Among 9 crystals of space group R-3m, one with an elastic constant C12 of 18 GPa is sought, within 4 GPa. The candidates are calculated one by one with LDA in SIESTA 5.4.2. The table below lists the volume per atom of each candidate. These values come from earlier calculations.

\begin{tabular}{lr}
\hline
candidate & volume per atom (Å³) \\
\hline
CaPbSe2 & 26.54 \\
Mg2ZnCdO4 & 10.01 \\
Sc2Te2Se & 25.29 \\
MgPbSe2 & 24.12 \\
Ge2SeS & 20.42 \\
MgI2 & 32.37 \\
In2CN & 12.99 \\
SrPbSe2 & 28.74 \\
BaZrN2 & 15.33 \\
\hline
\end{tabular}

Candidates are chosen with one trend in mind. In earlier results for crystals of space group R-3m, those with a larger volume per atom mostly show a lower elastic constant C12.

First, Ge2SeS is calculated. It gives 29 GPa. This is too high. So a crystal with a larger volume per atom is next: MgPbSe2, with 24.12 Å³. It gives 38 GPa. The result for MgPbSe2 moved away from the target, against the rule of thumb. So the volume per atom is not all that counts. The search goes on. To bring the value down, we go to a crystal with a larger volume per atom: SrPbSe2, at 28.74 Å³. This gives 27 GPa. The result is above the target. The next candidate should have a larger volume per atom. That is MgI2, at 32.37 Å³, which gives 16 GPa. The search is complete after four runs. This crystal meets the target.